This page tracks a search: what biaxial strain in the (11-20) plane brings the volume per atom of Ge (R-3) to 21.680 Å³, to within 0.030 Å³? The calculations use PET-OMat-S in UPET. We can run the calculations only at -2.25, -1.5, -0.75 and 0 %.

At -1.5 %, the first calculation yields 21.218 Å³. So far the result is too low. We know that stretching a crystal usually gives it more volume, so the next run uses 0 % and gives 21.672 Å³. That is within the tolerance, so no further runs are needed.